Here is our question. At which strain along [1-100] under uniaxial stress does the volume per atom of SnSe2 (CdI2 type) reach 25.01 Å³, within 0.02 Å³? We answer it with SevenNet-0+D3(BJ) calculations in SevenNet. Keep in mind that only a few settings are available. They are -3, -1.5, 0, +1.5 and +3 %.

We begin at 0 %. The first run gives 24.89 Å³.

The current value is too low. Here the physics helps, since stretching a crystal usually gives it more volume. The next setting is therefore +1.5 %. It gives 25.00 Å³. This is within the tolerance. So the search stops here.